Here we have 14 crystals of space group C2/m, and we want the one whose net spin moment per atom is 0.50 μB, give or take 0.08 μB. The net spin moment per atom of each candidate gets calculated with r2SCAN in VASP 6.6.1, one after the other. For the structures, we used ones already relaxed with PBEsol, a separate method from the one used here. The table below lists the density of states near the Fermi level of each candidate, known from earlier calculations.

```
candidate   DOS within 0.2 eV of the Fermi level (states/eV per atom)
VBiTe4                                                          0.734
Sr2HfRuO6                                                       0.264
Co3Se4                                                          0.487
MnFe6                                                           0.631
Mn2CoIr                                                         1.069
CoNi6                                                           1.018
AlRuBi2O6                                                       0.187
Co5Ir                                                           0.897
ZrTi2CrC4                                                       0.286
CaHfMn4Si4                                                      0.494
Co3Ni2                                                          0.761
Co2Ru                                                           1.045
MnCrB8                                                          0.095
MnFe2Co                                                         0.908
```

Going by earlier results for crystals of space group C2/m, those whose density of states near the Fermi level is higher mostly have a net spin moment per atom that is larger. That steers the next pick. First up is Sr2HfRuO6, at 0.20 μB. The result lies below the target. The next candidate therefore has a higher density of states near the Fermi level, namely Co3Se4 at 0.487 states/eV per atom, and gives 0.23 μB. This undershoots. The search turns to MnFe6, whose density of states near the Fermi level is higher at 0.631 states/eV per atom. The result is 2.09 μB. Drawing a straight line through these two points, the target falls near a density of states near the Fermi level of 0.508 states/eV per atom. Closest among the remaining crystals is CaHfMn4Si4 (0.494 states/eV per atom), which gives 0.85 μB. Between 0.487 states/eV per atom and 0.494 states/eV per atom: that's the density of states near the Fermi level the wanted crystal should have, judging by the results and the rule we followed. Unfortunately, none of the untried candidates has a density of states near the Fermi level in that interval, so there's nothing left to pick. Of the four runs we made, the one that got nearest was for Co3Se4, at 0.23 μB.